The search covers 11 crystals of space group P4mm. Density of states near the Fermi level is calculated successively with PBEsol in GPAW until a value within 0.03 states/eV per atom of 0.90 states/eV per atom is found.

Earlier calculations give the following volume per atom for each candidate.

| candidate | volume per atom (Å³) |
|---|---|
| FeCo2Ni2Pt3 | 12.473 |
| Co2AgPd2Si5 | 13.076 |
| NaGaTeSe | 23.354 |
| TiAlPtRu | 14.284 |
| ZnFeCuMo | 12.852 |
| TaNbW2 | 16.498 |
| NbAlCoRu | 13.640 |
| LiZnFe2As2 | 13.854 |
| HgSn2Pb2Te5 | 30.253 |
| MnFe2Ni5Pt2 | 11.909 |
| TiNbCu2 | 14.316 |

In earlier results for crystals of space group P4mm, volume per atom and density of states near the Fermi level mostly move in opposite directions: a larger volume per atom means a lower density of states near the Fermi level. This informs which candidate is tried. The first candidate is TiAlPtRu. Its density of states near the Fermi level is 0.51 states/eV per atom. Below target. A candidate with a smaller volume per atom is taken: MnFe2Ni5Pt2, volume per atom = 11.909 Å³, giving 1.30 states/eV per atom. A straight line through the last two results puts the target at a volume per atom of about 13.112 Å³. Of the candidates left, Co2AgPd2Si5 comes nearest, at 13.076 Å³, and it gives 0.52 states/eV per atom. Linear estimate from the last two results: volume per atom ≈ 12.507 Å³. Nearest remaining candidate: FeCo2Ni2Pt3 (12.473 Å³), result 1.25 states/eV per atom. Too high. Next candidate with a larger volume per atom: ZnFeCuMo (12.852 Å³), result 0.61 states/eV per atom. The search ended without a match. Based on the results so far and the rule that guided the search, the wanted crystal should have a volume per atom between 12.473 Å³ and 12.852 Å³. None of the untried candidates lies in that range. The closest result was that of ZnFeCuMo, at 0.61 states/eV per atom.